This entry seeks a crystal with a minimum direct gap of 2.214 eV, within 0.100 eV, among 8 films with (11-20) faces that contain bromine. Each candidate is calculated in turn with r2SCAN, using the unnamed plane-wave code.

Values of the mean nearest-neighbour distance from earlier calculations are given for each candidate in the table below.

\begin{tabular}{lrrr}
\hline
candidate & crystal structure & film & mean nearest-neighbour distance (Å) \\
\hline
GaAgBrN(11-20) & R3m & 5.0 Å & 2.084 \\
RbBrO3(11-20) & R3m & 12.3 Å & 1.919 \\
KBrO3(11-20) & R3m & 8.9 Å & 1.887 \\
RbPb2AsBr2(11-20) & P-6m2 & 4.3 Å & 2.964 \\
CsIBr2(11-20) & R-3m & 16.1 Å & 2.981 \\
Ca2BrCl3(11-20) & P-6m2 & 11.8 Å & 2.664 \\
K2SeBr2O5(11-20) & – & 12 Å, Se at the surface & 1.957 \\
LiCuBrCl(11-20) & P3m1 & 3.9 Å & 2.286 \\
\hline
\end{tabular}

The choice is guided by earlier results for films with (11-20) faces that contain bromine, in which a larger mean nearest-neighbour distance is mostly accompanied by a smaller minimum direct gap.

1. Starting with Ca2BrCl3(11-20), one obtains 4.741 eV.
2. With the result above the target, CsIBr2(11-20) follows, having a mean nearest-neighbour distance of 2.981 Å, which is larger. Its result is 2.212 eV.

That result is within the tolerance, and this crystal is therefore the one sought.